Aim of this experiment: find the pressure that brings the lattice parameter c of Ti3CrCN3 (Cm) to 5.1802 Å (tolerance 0.0020 Å). Method: SevenNet-l3i5, as implemented in SevenNet 0.13.0. No settings other than 0, 1.5, 3, 4.5 and 6 GPa can be used for a run.

The first run, at 0 GPa, gives 5.2121 Å. Known from physics: pressure usually shortens the lattice parameters. With the current value too high, the search moves to 1.5 GPa and obtains 5.2013 Å. The last two runs, joined by a straight line, point to roughly 4.4 GPa. At 4.5 GPa, the nearest setting available, the result is 5.1815 Å. This lies within the tolerance around the target of 5.1802 Å, so the search ends after three runs.